# Finding the share of Se replaced by S that gives VSnSe4 (single layer) a chosen maximum atomic spin moment

I tried to determine the share of Se replaced by S at which VSnSe4 (single layer) reaches a maximum atomic spin moment of 0.697 μB, allowing a deviation of 0.020 μB. All runs were done with PBEsol in VASP. My calculations are limited to the settings 25, 50, 75 and 100 %.

I started at 25 % and got 0.451 μB. Since I had started at one end of the range and the result was too low, I could only move in one direction. I chose 50 % next, and it gave 0.567 μB.

A linear estimate from the last two runs put the target at about 78 %. I could not use that value exactly, so I ran 75 % instead and obtained 0.694 μB. Since this lies within the tolerance, I took it as the final result and stopped.